### Matching the strain normal to the plane of KLaZrSnO6 (I-4) to a goal through the biaxial strain in the (110) plane

The question here is at which biaxial strain in the (110) plane the strain normal to the plane of KLaZrSnO6 (I-4) reaches -0.66 %, within 0.10 %. We answer it with r2SCAN calculations in VASP 6.6.1. The available settings are limited to -2, -1, +1 and +2 %.

Starting at -2 %, the result is 1.50 %.

Our current value is too high, and a crystal that is stretched in a plane usually gets thinner across it. The search therefore moves to -1 %, which gives 0.72 %.

The last two runs, joined by a straight line, put the target at roughly +0.8 %. At +1 %, the closest setting to that, the result is -0.69 %.

The result falls within the tolerance, so the search is finished after three runs.